Using LDA in Quantum ESPRESSO 7.5, I calculate the electron affinity of one candidate at a time, looking among 9 sheets that contain platinum for a value of 5.359 eV within 0.040 eV. Structures had been relaxed with PBE+D3(BJ) prior to these runs. Earlier calculations supply the following band gaps for the candidates.

\begin{tabular}{lrr}
\hline
candidate & form & band gap (eV) \\
\hline
PtSe2 & 2 layers & 0.17 \\
PtS2 & 5 layers & 0.23 \\
PtO2 & 5 layers & 1.27 \\
PdPtCl4 & 2 layers & 1.02 \\
HfPtS4 & single layer & 0.74 \\
NiPtO4 & 2 layers & 0.49 \\
PtTe2 & turned 180°, Te over Te & 0.27 \\
PtSnS4 & 3 layers & 0.76 \\
PtSnSe2S2 & 2 layers & 0.41 \\
\hline
\end{tabular}

Guide for the choice: in earlier results for sheets that contain platinum, crystals with a larger band gap have mostly had a larger electron affinity.

First, PdPtCl4: 5.509 eV. Too high. I pick PtSnS4, with a smaller band gap of 0.76 eV, and get 5.382 eV. It matches the target of 5.359 eV, and I stop after two runs.